The question now is which of 15 films that contain sulfur has an electron affinity of 4.185 eV, to within 0.100 eV. I calculate the electron affinity with r2SCAN+rVV10 in VASP, one candidate at a time. For the structures I relied on a prior relaxation with PBEsol, a separate method from the one behind these numbers.

From earlier calculations I already know the band gap of each candidate:

| candidate | crystal structure | film | band gap (eV) |
|---|---|---|---|
| GaAgSeS(010) | Cc | 4.1 Å | 2.696 |
| Li2Ga2SeS3(11-20) | – | 8 Å, Se at the surface | 2.400 |
| Cd2SeS(110) | P4/mmm | 13.8 Å | 0.155 |
| Cu2SnS3(010) | Cc | 17.2 Å | 0.200 |
| Sn2PbS3(11-20) | P-3m1 | 8.2 Å | 1.075 |
| HfSO(001) | P2_13 | 11.3 Å | 2.476 |
| AgBiS2(11-20) | R-3m | 8.0 Å | 1.007 |
| SnPbTeS(11-20) | R3m | 6.5 Å | 0.441 |
| MgZn4S5(100) | I-4 | 8.6 Å | 2.133 |
| KBiS2(11-20) | R-3m | 12.3 Å | 2.121 |
| RbSO2F(001) | P2_1/m | 13.6 Å | 4.467 |
| Mg4CdS5(100) | I-4m2 | 6.0 Å | 3.084 |
| Ge3TeSeS(010) | Cm | 5.9 Å | 0.648 |
| BaSnS2(010) | – | 12 Å, Ba at the surface | 2.107 |
| In2TeS(100) | Pmn2_1 | 6.3 Å | 0.359 |

I rely on a pattern seen earlier for films that contain sulfur: those with a larger band gap mostly show a smaller electron affinity. My first choice is AgBiS2(11-20), with a result of 3.819 eV. That is too low, so I turn to a crystal with a smaller band gap: Ge3TeSeS(010), at 0.648 eV. It gives 4.224 eV. This is near enough to 4.185 eV, and I take this crystal as the one sought.